Matching a target in-plane stress of TiFeBi2O6 (R-3) through adjustment of the biaxial strain in the (0001) plane

For TiFeBi2O6 (R-3), the biaxial strain in the (0001) plane is to be found at which the in-plane stress equals 6.7 GPa within 0.7 GPa. To this end, a series of calculations is performed in UPET 0.3.1 with PET-OMat-S. Runs were possible at -3, -1.5, +1.5 and +3 % only, and the discussion below is confined to these settings.

The search begins at -1.5 %, where the result is -3.6 GPa. At +3 %, the calculation gives 6.5 GPa. This setting was selected because the preceding value was too low and because more stretching needs more tensile stress. This is sufficiently close to the target value of 6.7 GPa, and the search ends here.